Calculations with PBEsol in VASP 6.6.1 serve to locate the share of Be replaced by Mg at which Be (hcp) reaches a mean nearest-neighbour distance of 3.0208 Å, within 0.0600 Å. The available settings were limited to 0, 12.5, 50, 75 and 100 %.

At 12.5 %, the first run yields 2.2737 Å. A second run at 75 % is needed, because the value is too low and one point alone does not show the direction. It gives 2.8672 Å. According to a straight line through the two latest runs, the target should be met near 91 %. The nearest setting, 100 %, gives 3.1530 Å. Since the target of 3.0208 Å falls between the results for 75 % and 100 %, and no setting lies between these two, no run can meet the tolerance. Setting 100 % gives the closest value, 3.1530 Å. Interpolating linearly, the target would be reached at about 88 %.